This search targets a volume per atom of 11.661 Å³, within 0.060 Å³, for Fe5Ni3Pt2 (P2/m). The variable is the pressure, and PET-OMat-S calculations in UPET 0.3.1 supply each value. Runs are available at 0, 4, 8 and 12 GPa and at no other settings.

The search starts at 0 GPa, where the result is 12.418 Å³.

The value so far is too high. Since pressure lowers the volume per atom, the search moves to 4 GPa, which gives 11.688 Å³. With this result inside the tolerance, the search concludes.